At what share of P replaced by N does the heat capacity at 300 K of AlP (zinc blende) come to 20.86 J/(K·mol of atoms), within a tolerance of 0.30 J/(K·mol of atoms)? This is settled by calculations at the PBEsol level in VASP 6.6.1. Calculations are, however, available only at 0, 25, 50, 75 and 100 %, so the answer must be drawn from these settings alone.

A first calculation at 50 % produces 19.04 J/(K·mol of atoms). As the value is below the target and the direction is not yet known, a second point is taken at 25 %, giving 19.85 J/(K·mol of atoms). The last step went in the right direction but not far enough, so the next run is at 0 %, further on. It gives 20.66 J/(K·mol of atoms). With the target met to within the tolerance, nothing further is required.